Target: an in-plane stress of −5.275 GPa for BaTiO3 (cubic perovskite), with a tolerance of 0.500 GPa. We vary the biaxial strain in the (001) plane and calculate each case with PET-OMat-S in UPET 0.3.1. The available runs are at -1.6, -0.8, +0.8 and +1.6 % only.

The first run, at +1.6 %, gives 4.441 GPa. The value so far is too high. Since more stretching needs more tensile stress, the next setting to try is +0.8 %, and it gives 2.313 GPa. The linear estimate from the last two runs is about −2.05 %. The nearest setting we can use is −1.6 %: −5.278 GPa. The result matches −5.275 GPa within the tolerance, which ends the search after three runs.